The task is to find the shear strain between [010] and [001] at which the mean nearest-neighbour distance of AlGa5As4P2 (Pmm2) reaches 2.3977 Å, within 0.0010 Å. We answer this with SCAN calculations in GPAW. Only the settings 0, +1.8, +3.6 and +5.4 % can be used for runs.

Our first setting is 0 %. The result is 2.4184 Å.

The first run used the setting at one end of the available range, and its result was too high. That leaves only the settings on one side, so the workflow moves on to +1.8 %, which gives 2.4116 Å.

From a straight line through the last two points, the target should lie near +5.5 %. The nearest setting we can use is +5.4 %, and it gives 2.3974 Å.

Since this is close enough to 2.3977 Å, within the tolerance, no further runs are needed. The search took three runs in total.